### Elastic constant C33 across crystals of space group R-3m: search for a target value

Goal: among 8 crystals of space group R-3m, find one with an elastic constant C33 of 462.1 GPa within 20.0 GPa. Each candidate is calculated in turn with r2SCAN using the unnamed code.

From earlier calculations, each candidate has a known mean nearest-neighbour distance:

| candidate | mean nearest-neighbour distance (Å) |
|---|---|
| BaHgS2 | 2.5237 |
| MgSn2Sb2 | 2.9726 |
| MgSn2Bi2 | 3.0613 |
| Sc3AlN4 | 2.1841 |
| MgSn2P2 | 2.6898 |
| CoNi2IrSi8 | 2.3165 |
| Sc3GaN4 | 2.2062 |
| MgSn2As2 | 2.7810 |

Earlier results for crystals of space group R-3m show that those with a larger mean nearest-neighbour distance mostly have a lower elastic constant C33. This guides the choice.

Starting with MgSn2Bi2 gives 54.5 GPa. That is too low, so a crystal with a smaller mean nearest-neighbour distance is next: CoNi2IrSi8, whose mean nearest-neighbour distance is 2.3165 Å. It gives 324.7 GPa. Since the result falls short of the target, Sc3AlN4 follows, with a smaller mean nearest-neighbour distance of 2.1841 Å, and yields 491.8 GPa. Drawing a straight line through the last two points suggests a mean nearest-neighbour distance of roughly 2.2076 Å, so Sc3GaN4 (2.2062 Å) is next. It gives 451.4 GPa. That matches the target of 462.1 GPa, so this is the crystal the search was looking for. Total: four runs.